The task is to locate the share of Ti replaced by Sr for which the lattice parameter a of Ti (hcp) equals 2.954 Å, with a tolerance of 0.002 Å. All runs use r2SCAN in the unnamed plane-wave code. Runs can be carried out at 0, 2.08, 3.12 and 5.56 %, and at no other settings.

Starting at 5.56 %, the calculation returns 2.984 Å.

Because the opening run at the extreme end of the range already produced a value above the target, the search could move in one direction only. At 2.08 % the result was 2.954 Å.

Since the target of 2.954 Å is met within the tolerance, the search stops here.